Searching crystals of space group P-42m that contain arsenic for a wanted density of states near the Fermi level

I looked for a crystal among 8 crystals of space group P-42m that contain arsenic whose density of states near the Fermi level is 0.448 states/eV per atom, allowing 0.009 states/eV per atom either way, using PBEsol in VASP 6.6.1 on one candidate at a time. Earlier calculations give the following mean nearest-neighbour distance for the candidates:

```
candidate	mean nearest-neighbour distance (Å)
AlGa2AsN4	1.95
Al2GaAsN4	1.94
Mg2CdCu3As4	2.50
Al2InAsN4	1.97
Al4SbAsN2	2.10
Li2AuAsTe4	2.67
Al4AsPN2	2.07
Cu2AuAsS4	2.29
```

In earlier results for crystals of space group P-42m that contain arsenic, the mean nearest-neighbour distance and the density of states near the Fermi level mostly rise together, with a larger mean nearest-neighbour distance usually meaning a higher density of states near the Fermi level. This guides my choice. The first run, on Cu2AuAsS4, gives 0.399 states/eV per atom. The value falls short, so the next candidate is Mg2CdCu3As4, with the larger mean nearest-neighbour distance of 2.50 Å. I get 0.450 states/eV per atom. The result is close enough to 0.448 states/eV per atom, which makes this the crystal I was after.